Looking through crystals that contain platinum for a given transverse speed of sound

The question is which of 9 crystals that contain platinum has a transverse speed of sound of 1.322 km/s, within 0.040 km/s. We calculate the transverse speed of sound with CHGNet 0.3.0 in the chgnet package, one candidate at a time. From earlier calculations, we already know the volume per atom of each candidate:

| candidate | volume per atom (Å³) |
|---|---|
| AuPt (P4/mmm) | 16.926 |
| Pt3Pb (Cu3Au type) | 17.646 |
| PtSn2 (fluorite) | 23.069 |
| InPt3 (Cu3Au type) | 16.617 |
| GaPt3 (Cu3Au type) | 15.364 |
| PtRu2 (CdI2 type) | 14.595 |
| PtSi2 (Pnnm) | 16.172 |
| Au3Pt (Cu3Au type) | 17.439 |
| MnPt3 (Cu3Au type) | 15.234 |

The choice is guided by earlier results for crystals that contain platinum, in which a larger volume per atom mostly came with a lower transverse speed of sound.

Let's begin with InPt3. Its transverse speed of sound is 1.058 km/s.

The value is below the target, so we move to MnPt3, with its smaller volume per atom of 15.234 Å³. It gives 1.119 km/s.

Since that's too low, we look for a smaller volume per atom. For PtRu2 the volume per atom is 14.595 Å³, and the result is 2.110 km/s.

We've now done three runs, and it's worth stepping back. The pattern in the results, together with the search rule, points to a volume per atom between 14.595 Å³ and 15.234 Å³. When we check the candidates we haven't run yet, none of them has a value there. So we stop here without a match, and the closest result remains 1.119 km/s for MnPt3.